A search of sheets that contain gallium for a prescribed band gap

This section searches 12 sheets that contain gallium for a band gap of 2.2 eV within 0.1 eV, calculating one candidate at a time with PBEsol in GPAW. Earlier calculations provide the mean nearest-neighbour distance for all candidates. These values are collected below.

| candidate | mean nearest-neighbour distance (Å) |
|---|---|
| GaSb3Te2Se2S2 | 2.67 |
| Ga2BiSbTe3Se3 | 2.61 |
| Ga6Te4SeS | 2.49 |
| Ga5InSe4S2 | 2.43 |
| Ga8SeS7 | 2.35 |
| Ga2In4TeSe5 | 2.58 |
| Ga3Se2S | 2.41 |
| Ga2InSb3Te9 | 2.88 |
| Li3AlGa2S6 | 2.34 |
| GaInCl6 | 2.40 |
| AlGa2Sb3Te9 | 2.84 |
| Al2Ga4Se5S | 2.40 |

Within sheets that contain gallium, those with a larger mean nearest-neighbour distance have in earlier results mostly shown a smaller band gap. The next candidate is chosen with this in mind.

The first candidate is AlGa2Sb3Te9, whose band gap comes out as 0.0 eV. Being below the target, the result points to a crystal with a smaller mean nearest-neighbour distance. For Ga6Te4SeS, with 2.49 Å, the calculation gives 1.6 eV. The last two results, connected by a straight line, point to a mean nearest-neighbour distance of about 2.36 Å. The next candidate is therefore Ga8SeS7, whose mean nearest-neighbour distance of 2.35 Å is closest. Its result is 2.4 eV. Since the value is too high, the search moves to a larger mean nearest-neighbour distance and takes GaInCl6 (2.40 Å), which yields 4.0 eV. The result for GaInCl6 moved away from the target, contrary to the rule of thumb, so the mean nearest-neighbour distance alone does not determine the outcome. The search continues. Being above the target, the result points to a crystal with a larger mean nearest-neighbour distance. For Ga5InSe4S2, with 2.43 Å, the calculation gives 2.0 eV. The value lies below the target. Choosing a smaller mean nearest-neighbour distance, the next candidate is Ga3Se2S at 2.41 Å, giving 2.2 eV. Since this crystal matches the target of 2.2 eV, the search concludes with it.